# Search among crystals that contain lanthanum for a specified density of states near the Fermi level

This section searches 10 crystals that contain lanthanum for one with a density of states near the Fermi level of 0.67 states/eV per atom within 0.02 states/eV per atom. Each candidate's density of states near the Fermi level is calculated in turn with r2SCAN, using VASP 6.6.1. Prior to these calculations, all structures had been relaxed using PBE. The search is guided by the mean atomic mass, which is already known for all candidates:

| candidate | structure | mean atomic mass (u) |
|---|---|---|
| LaPt2B2C | I4/mmm | 93.78 |
| La2TiMnO6 | P4/mmm | 47.66 |
| NaLaAl2Ge2 | Pmm2 | 60.19 |
| LaTiSeO2 | P4/mmm | 59.55 |
| LaZnAg | P-6m2 | 104.05 |
| La3Al | P6_3/mmc | 110.93 |
| CaLaAl2O6 | Fm-3m | 32.89 |
| LaSi | Cmcm | 83.50 |
| La2GaCd | Amm2 | 114.99 |
| RbLaIrO4 | I4mm | 68.66 |

In earlier work on crystals that contain lanthanum, those with a higher mean atomic mass were mostly found to have a higher density of states near the Fermi level. Candidates are picked with this in mind.

Starting with RbLaIrO4 gives a density of states near the Fermi level of 0.59 states/eV per atom.

The result lies below the target. The next choice, LaSi, has a higher mean atomic mass of 83.50 u and gives 0.69 states/eV per atom.

With this the search is complete after two runs: this is the crystal required.